### Searching among crystals that contain phosphorus for a target elastic constant C12

Which of 12 crystals that contain phosphorus has an elastic constant C12 of 39 GPa, within 3 GPa? To find out, the elastic constant C12 was calculated for one candidate after another with PET-OMAD-S in UPET.

The following table shows the volume per atom of each candidate, which was obtained in earlier calculations.

| candidate | structure | volume per atom (Å³) |
|---|---|---|
| Ag3PS4 | I-42m | 20.83 |
| TiCdP2 | R3m | 21.84 |
| Ga6PN5 | P3m1 | 12.57 |
| GaInSbP | P3m1 | 26.85 |
| In6Sb4AsP | P3m1 | 31.90 |
| Al3PN2 | I-4m2 | 13.20 |
| In3SbAsP | P3m1 | 29.25 |
| Al2GaAs2P | I-4m2 | 21.98 |
| Ga2In2Sb3P | P3m1 | 29.12 |
| Al4PN3 | P-43m | 12.65 |
| Zn2GeSnP4 | I-4 | 20.97 |
| Al3In2As3P2 | R3m | 23.87 |

In earlier results for crystals that contain phosphorus, the volume per atom and the elastic constant C12 mostly move in opposite directions, with a larger volume per atom going with a lower elastic constant C12, and this guided the choice. The search started with In6Sb4AsP, giving an elastic constant C12 of 31 GPa. As this is too low, a crystal with a smaller volume per atom was needed, and In3SbAsP, at 29.25 Å³, gives 35 GPa. The last two results give a linear estimate of about 26.60 Å³ for the volume per atom. Among those left, GaInSbP comes nearest at 26.85 Å³, and its result is 41 GPa. This is within the tolerance, so this crystal is the one that was being looked for.